Task: among 10 crystals that contain ruthenium, find one with a bulk modulus of 308 GPa, within 6 GPa. Each candidate is calculated in turn with MACE-MPA-0 in MACE. The table below gives the mean nearest-neighbour distance for each candidate. The values come from earlier calculations.

```
candidate,structure,mean nearest-neighbour distance (Å)
PtIr2RuSi4,Pm,2.42
HfRu2Sn,Heusler,2.77
Ba2RuPbO6,P4/mmm,2.23
Ru8Si7Ge,R3,2.41
CoIr2Ru,C2/m,2.66
Co2NiRu,P3m1,2.49
TaCoIrRu,Pmmm,2.70
Ru8SiGe7,R3,2.46
NiRu5,P-6m2,2.62
Al3NiCuRu,Amm2,2.48
```

Among crystals that contain ruthenium, earlier results link mean nearest-neighbour distance and bulk modulus. A larger mean nearest-neighbour distance mostly means a higher bulk modulus. We pick candidates on that basis. Start with Ru8Si7Ge. The result is 181 GPa. The value is too low. A larger mean nearest-neighbour distance should help, so we try CoIr2Ru (2.66 Å). It gives 325 GPa. Draw a straight line through the last two results. It meets the target at a mean nearest-neighbour distance of about 2.63 Å. So we try NiRu5, whose mean nearest-neighbour distance is 2.62 Å. It gives 304 GPa. The result meets 308 GPa. This is the crystal we sought, found after three runs.